NaYAsBr (P4/mmm): setting the density with the biaxial strain in the (001) plane

At what biaxial strain in the (001) plane does the density of NaYAsBr (P4/mmm) come to 4.774 g/cm³, within 0.010 g/cm³? Calculations with PBEsol in VASP 6.6.1 answer this. The available settings are limited to -3, -2, -1 and 0 %.

Starting at 0 %, the result is 4.534 g/cm³. Our current value is too low, and stretching a crystal usually lowers its density. The search therefore moves to −2 %, which gives 4.688 g/cm³.

A linear estimate from the last two runs points to about −3.1 %. The nearest setting we can use is −3 %, and it gives 4.769 g/cm³. This lies within the tolerance around the target of 4.774 g/cm³, and the search stops after three runs.